Which of 10 films that contain yttrium has a minimum direct gap of 3.37 eV, within 0.20 eV? The minimum direct gap is calculated with PBE in Quantum ESPRESSO 7.5, one candidate at a time.

The table below lists the candidates together with their mean nearest-neighbour distance, as obtained in earlier calculations.

```
candidate       crystal structure    film  mean nearest-neighbour distance (Å)
KYF4(11-20)                  R-3m   4.0 Å                                 2.23
LaYO3(010)                 P2_1/m   3.8 Å                                 2.19
Y2Cl3(010)                   C2/m   3.8 Å                                 2.62
YSc2InN4(100)               I-4m2  11.7 Å                                 2.24
YSc2N3(010)                  Immm   9.4 Å                                 2.23
YScInN3(11-20)               P3m1   5.0 Å                                 2.14
YNbO4(010)                   Imm2  13.2 Å                                 1.94
YAlO3(11-20)                 R-3c   5.3 Å                                 1.93
Y2O3(0001)                   R-3c  10.1 Å                                 2.17
YScO3(100)                   Pnma   8.6 Å                                 2.08
```

For films that contain yttrium, a smaller minimum direct gap has mostly been found together with a larger mean nearest-neighbour distance in earlier results, and candidates are chosen on this basis. A first calculation is made for Y2O3(0001), giving 2.40 eV. Since the result is too low, a smaller mean nearest-neighbour distance is required. The candidate YScO3(100) (2.08 Å) gives 3.28 eV. The search is ended here, since this crystal is the one sought. It was found after two runs.